## Locating the biaxial strain in the (0001) plane at which Na8InHg3Pb4 (P-6m2) reaches a set volume per atom

We search for the biaxial strain in the (0001) plane that brings the volume per atom of Na8InHg3Pb4 (P-6m2) to 29.89 Å³, allowing 0.10 Å³, using PET-MAD-S 1.6 in UPET. Runs are possible only at -1.5, 0, +1.5 and +3 %, so the answer is limited to these settings.

The search begins at 0 %, which gives 29.16 Å³. So far the result is too low. It is known that stretching a crystal usually gives it more volume. This points to +3 % as the next setting, which yields 30.57 Å³. Drawing a straight line through the last two points gives about +1.6 %. The nearest setting we can use, +1.5 %, yields 29.83 Å³. Three runs were needed. The final run at +1.5 % gives 29.83 Å³, which meets the target.

All runs so far are collected below in the order they were carried out.

| strain (%) | volume per atom (Å³) |
|---|---|
| 0 | 29.16 |
| 3 | 30.57 |
| 1.5 | 29.83 |